Pressure needed for a chosen lattice parameter a in W2MoSi6 (C222)

The aim here is to find the pressure at which W2MoSi6 (C222) has a lattice parameter a of 4.52 Å, to within 0.01 Å. The runs were done with LDA in GPAW. Bear in mind that we can only look at 0, 2.5, 5 and 10 GPa, since those are the settings for which runs can be done here.

The first run, at 0 GPa, gives 4.55 Å. The value so far is too high. Since pressure usually shortens the lattice parameters, the next setting to try is 2.5 GPa, which gives 4.54 Å. Still short of the target, though in the right direction. A run further along, at 10 GPa, yields 4.49 Å. From the last two runs, a linear estimate places the target at about 5.5 GPa. At 5 GPa, the closest available setting, the result is 4.52 Å. That meets the target within the tolerance, which ends the search after four runs.